We want to find the strain along [11-20] under uniaxial stress at which Ru (hcp) has a volume per atom of 13.233 Å³, to within 0.010 Å³. The calculations use PBEsol in VASP. In this set of calculations, runs are possible at -1.5, -0.75, 0, +0.75 and +1.5 % and nowhere in between.

A first run at 0 % comes out at 13.313 Å³. So far the result is too high. We know that stretching a crystal usually gives it more volume. That points us to -1.5 %, and this run gives 13.204 Å³.

Drawing a straight line through the last two results, we expect the target at about -1.10 %. At -0.75 %, the nearest setting we can use, the result is 13.258 Å³. There is no setting that meets the target. It lies between the results for -1.5 % and -0.75 %, and neither is close enough. We keep -0.75 % as the closest, with 13.258 Å³, and note that a linear interpolation gives about -1.10 % for 13.233 Å³.